The task is to find the pressure at which SrO (CsCl type) has a change in volume per atom of -10.61 %, within 0.40 %. The runs use PBEsol in VASP. Results can be obtained for 5, 10, 15 and 20 GPa, and for no other settings.

At 20 GPa, the first run gives -13.36 %.

Result of the first run: too low, at an extreme setting. That leaves the settings on one side only. Next: 10 GPa, which gives -7.93 %.

By a linear estimate from the last two runs, the target lies near 14.9 GPa. The closest setting available, 15 GPa, gives -10.86 %.

Since this lies within the tolerance of the target value, no further runs are needed.

All runs described above are listed below in the order in which they were made.

```
pressure (GPa),change in volume (%)
20,-13.36
10,-7.93
15,-10.86
```